The aim is to find which of 10 crystals that contain aluminium has a mean nearest-neighbour distance of 2.07 Å to within 0.03 Å. Candidates are taken one at a time and calculated with r2SCAN in VASP 6.6.1.

The mean atomic mass is known beforehand for all candidates and is given in the following table.

| candidate | structure | mean atomic mass (u) |
|---|---|---|
| TiTaNbAl5 | P4/mmm | 57.08 |
| ScAl2B5N8 | Cm | 16.56 |
| Ba3SrNb2Al2O12 | I4mm | 46.57 |
| AlInO3 | R3c | 37.96 |
| Al2In2PN3 | Pmm2 | 44.57 |
| AlGa3TlAs5 | R3m | 81.51 |
| AlCu2Ag | Pm | 65.49 |
| AlGa2Cd3As3Se3 | Cm | 80.44 |
| Al4Cu4Te3SeS4 | P1 | 59.51 |
| AlIn4P4N | R3m | 62.42 |

Earlier results for crystals that contain aluminium show that those with a higher mean atomic mass mostly also have a larger mean nearest-neighbour distance. We used this to guide the choice of candidates.

1. First we calculate Al4Cu4Te3SeS4 and obtain 2.37 Å.
2. Too high, so we move to a lower mean atomic mass. The candidate Al2In2PN3 has 44.57 u and gives 2.05 Å.

This crystal therefore meets the requirement, which completes the search after two runs.